# Transverse speed of sound across crystals of three elements

We look for a crystal among 11 crystals of three elements with a transverse speed of sound of 1.917 km/s. A deviation of up to 0.100 km/s is accepted. Each candidate is calculated separately with SevenNet 0.13.0 at the SevenNet-l3i5 level.

Earlier calculations give the volume per atom of each candidate. The table below lists them.

| candidate | volume per atom (Å³) |
|---|---|
| NbReP (Pnma) | 14.9 |
| Al8Co3Ni5 (Pmmm) | 12.0 |
| ZrGeO4 (Cmmm) | 11.5 |
| SiCO4 (F-43m) | 13.5 |
| TiTaAl4 (Amm2) | 16.1 |
| SrNb2C2 (P2/m) | 17.9 |
| NbSi7C8 (R3m) | 10.9 |
| CaZn3O4 (Amm2) | 14.3 |
| Pb2SeS (R-3m) | 28.6 |
| Fe3Ni3Pt2 (P-4m2) | 12.3 |
| Al2CoRh (P4/mmm) | 12.7 |

For crystals of three elements, earlier results link volume per atom and transverse speed of sound. As the volume per atom rises, the transverse speed of sound usually falls. The choice follows that link.

1. For Al2CoRh, the first candidate, we get 3.189 km/s.
2. Since the value is too high, we look for a larger volume per atom. SrNb2C2 has 17.9 Å³. It gives 1.921 km/s.

The target is met by SrNb2C2, which gives 1.921 km/s, after two runs.